### Selecting from films that contain antimony by their surface energies

This section searches 9 films that contain antimony for a crystal with a surface energy of 0.12 J/m², to within 0.03 J/m². Each candidate in turn is calculated in SIESTA with AM05. The table that follows lists the mean nearest-neighbour distance of each candidate, taken from earlier calculations.

\begin{tabular}{lrrr}
\hline
candidate & crystal structure & film & mean nearest-neighbour distance (Å) \\
\hline
SbAs(11-20) & R3m & 4.0 Å & 2.7268 \\
InNi2Sb(100) & Pmn2\_1 & 7.6 Å & 2.5379 \\
InCu2Sb(11-20) & P-6m2 & 10.5 Å & 2.5795 \\
PdBiSb(001) & P-1 & 19.0 Å & 2.7756 \\
Cs5Sr2Sb3(100) & I4/mmm & 11.7 Å & 3.5828 \\
GaIn2Sb3(11-20) & P3m1 & 9.0 Å & 2.7513 \\
ZnSnSb2(110) & I-42d & 6.6 Å & 2.7013 \\
Ca2SbBr(11-20) & P-6m2 & 10.6 Å & 3.0379 \\
NiCuSb2(10-10) & P-3m1 & 7.0 Å & 2.5093 \\
\hline
\end{tabular}

Within films that contain antimony, earlier results show the surface energy mostly falling as the mean nearest-neighbour distance rises, so that a larger mean nearest-neighbour distance points to a lower surface energy. This guides the selection.

Calculated first, SbAs(11-20) has a surface energy of 0.30 J/m².

With the last value too high, PdBiSb(001) is taken next, as its mean nearest-neighbour distance (2.7756 Å) is larger. The calculation yields 0.45 J/m².

With PdBiSb(001), the result departs from the target rather than approaching it. This shows that the mean nearest-neighbour distance is not all that matters, and the search continues. Being too high, the value points to a larger mean nearest-neighbour distance. Accordingly, Ca2SbBr(11-20) (3.0379 Å) is calculated next, giving 0.11 J/m².

Since this falls within the tolerance, the search is complete and this crystal is the answer.